The aim is to find which of 12 crystals that contain lithium has a minimum direct gap of 1.867 eV to within 0.100 eV. Candidates are taken one at a time and calculated with LDA in SIESTA.

For each candidate, the formation energy from earlier calculations is listed here.

```
candidate           formation energy (eV/atom)
CsLiSe (P4/nmm)                          -1.39
LiGe2N3 (Cmc2_1)                         -0.75
LiBiO3 (R-3)                             -1.42
LiNbO3 (Amm2)                            -2.86
LiAlS2 (P3m1)                            -1.29
Li3TaNb2O9 (Cm)                          -2.92
NaLi5P2 (P3m1)                           -0.67
LiAlNCl (R3m)                            -1.72
LiIn3P2Te2 (P-4m2)                       -0.38
LiYNCl (R3m)                             -2.08
Li2P3 (C2/m)                             -0.34
LiAgCl2 (R-3m)                           -1.32
```

In crystals that contain lithium, as earlier results show, the minimum direct gap mostly decreases as the formation energy becomes higher. This served as our guide in the search. We start with LiGe2N3, which gives 2.991 eV. Since the value is too high, the next choice is LiIn3P2Te2, with a higher formation energy of -0.38 eV/atom. Its result is 0.760 eV. A straight-line estimate through the latest two results gives a formation energy of about -0.56 eV/atom. Of the candidates not yet calculated, NaLi5P2 lies nearest, at -0.67 eV/atom, and yields 1.821 eV. Since this crystal meets the target, we stop here.